Screening of crystals that contain zirconium for a target formation energy

To identify which of 9 crystals that contain zirconium reaches a formation energy of -0.634 eV/atom within 0.100 eV/atom, the formation energy is calculated candidate by candidate with PBE as implemented in Quantum ESPRESSO. Each candidate's mean atomic mass, already known, is given in the table below.

```
candidate	structure	mean atomic mass (u)
ZrSi3O8	C222	25.3
ZrW3N4	P3m1	87.3
ZrHf3N4	I4/mmm	85.3
Ba2ZrFeO6	Fm-3m	51.8
ZrTiGe2S8	Immm	45.1
Zr2As3Se	P4mm	81.0
ZrTaC	P3m1	94.7
ZrHfO4	P-42_1m	55.6
Zr2HfSiO8	Cmm2	43.1
```

Earlier results for crystals that contain zirconium show that those with a higher mean atomic mass mostly have a higher formation energy. This trend was used to guide the choice of candidates. The first candidate is ZrHf3N4, for which a formation energy of -1.737 eV/atom is obtained. The result lies below the target. Accordingly, ZrTaC, whose mean atomic mass of 94.7 u is higher, is calculated next and gives -0.576 eV/atom. This crystal meets the target within the tolerance and is thus the one being looked for.